The goal is to find, among 8 gold-doped crystals that contain ruthenium, a crystal whose substitution energy is 1.079 eV to within 0.060 eV. The substitution energy was computed with PBEsol in VASP, candidate by candidate. For each candidate, the distance to the site's neighbours is already available from earlier calculations:

<table>
<tr><th>candidate</th><th>crystal structure</th><th>defect</th><th>mean distance to neighbours (Å)</th></tr>
<tr><td>Al4NiPtIrRu</td><td>Pmmm</td><td>Au-doped, cell of 32 atoms</td><td>2.81</td></tr>
<tr><td>Ru</td><td>fcc</td><td>Au-doped, cell of 27 atoms</td><td>2.73</td></tr>
<tr><td>NiRuSi4</td><td>P4/mmm</td><td>Au-doped, cell of 24 atoms</td><td>2.54</td></tr>
<tr><td>Co2NiRuSi8</td><td>P4/mmm</td><td>Au-doped, cell of 24 atoms</td><td>2.53</td></tr>
<tr><td>Ti2Al2RhRu3</td><td>P4/mmm</td><td>Au-doped, cell of 32 atoms</td><td>2.86</td></tr>
<tr><td>Al2PtRu</td><td>Heusler</td><td>Au-doped, cell of 32 atoms</td><td>2.64</td></tr>
<tr><td>RuB2</td><td>Pmmn</td><td>Au-doped, cell of 24 atoms</td><td>2.27</td></tr>
<tr><td>AlRu</td><td>P4/mmm</td><td>Au-doped, +3% biaxial strain in the (001) plane, cell of 32 atoms</td><td>2.82</td></tr>
</table>

What helps here is that, in earlier results for gold-doped crystals that contain ruthenium, a larger distance to the site's neighbours has mostly come with a lower substitution energy. So the distance to the site's neighbours can guide which one to check. I started with Au-doped Al4NiPtIrRu, which gives 1.559 eV. That's too high, so next is a crystal with a larger distance to the site's neighbours: Au-doped Ti2Al2RhRu3, at 2.86 Å. It gives 1.047 eV. It's within the tolerance, so this is the one. Total: two runs.